Using GPAW 26.7.0 with PBE+D3(BJ), we search for the strain along [1-100] under uniaxial stress at which MoBr3 (P6_3/mcm) reaches a density of 4.99 g/cm³, within 0.01 g/cm³. Calculations are available only at the following settings: -4.5, -3, -1.5 and 0 %.

At -1.5 %, the first calculation gives 5.03 g/cm³.

The value so far is too high. Since stretching a crystal usually lowers its density, the next setting should lie on the side this indicates, so we try 0 %. It gives 4.98 g/cm³. This is within the tolerance of the target, so the search ends here.